## The minimum optical phonon frequency of crystals that contain arsenic and a search for a set value

Which of 12 crystals that contain arsenic has a minimum optical phonon frequency of 139 cm⁻¹, within 1 cm⁻¹? We calculate the minimum optical phonon frequency for one candidate at a time, using r2SCAN in the unnamed plane-wave code. The following table gives the volume per atom of every candidate, taken from earlier calculations.

```
candidate    structure  volume per atom (Å³)
Ga3AlAs4         P-43m                 22.79
GaInAsN           P3m1                 19.05
Ga3SbAs2          P3m1                 24.78
Ga4Sb3As          Amm2                 27.31
Al3CuAs2Se2      P-4m2                 22.24
AlGa4As5           R3m                 22.78
Nb6As5P          P-62m                 17.34
GaIn2Sb2As        P3m1                 30.88
GaIn2SbAs2       P-3m1                 23.29
SrAuAs        P6_3/mmc                 24.78
Ga4BiSbAs2        Pmm2                 26.42
CdGeAs2          I-42d                 25.26
```

For crystals that contain arsenic, earlier results show that the volume per atom and the minimum optical phonon frequency mostly move in opposite ways. So a larger volume per atom points to a lower minimum optical phonon frequency. I chose candidates with this in mind.

1. The search begins with CdGeAs2. Its minimum optical phonon frequency is 47 cm⁻¹.
2. That value is too low. We move to a smaller volume per atom and take Nb6As5P, whose volume per atom is 17.34 Å³. The result is 139 cm⁻¹.

This result is within the tolerance, so the search is over. This is the crystal we wanted.